This section looks at the volume per atom of CoNiCu (C2). We look for the biaxial strain in the (010) plane where it equals 10.357 Å³, within 0.020 Å³. All runs use PBEsol in VASP. Only the following settings are possible for the runs: -4.5, -3, -1.5 and 0 %.

We begin with a run at 0 %. It gives 10.691 Å³. It is known that stretching a crystal usually gives it more volume. The current value is too high, so the next setting was -3 %. This run gave 10.346 Å³. The run at -3 % gives 10.346 Å³. This meets the target of 10.357 Å³. It took two runs in total. Between the runs, interpolation gives about -2.90 % for exactly 10.357 Å³.